We determine the biaxial strain in the (110) plane at which Al2CdS4 (I-4) attains a mean nearest-neighbour distance of 2.307 Å to within 0.001 Å, using rev-vdW-DF2 in CP2K. No setting other than -1, 0, +1 and +2 % can be sampled.

The first run, at 0 %, gives 2.314 Å.

The value obtained so far is too high. It is known that stretching a crystal usually moves its atoms apart, so the search moves to -1 % and obtains 2.308 Å.

No further adjustment is required, as this result meets the tolerance.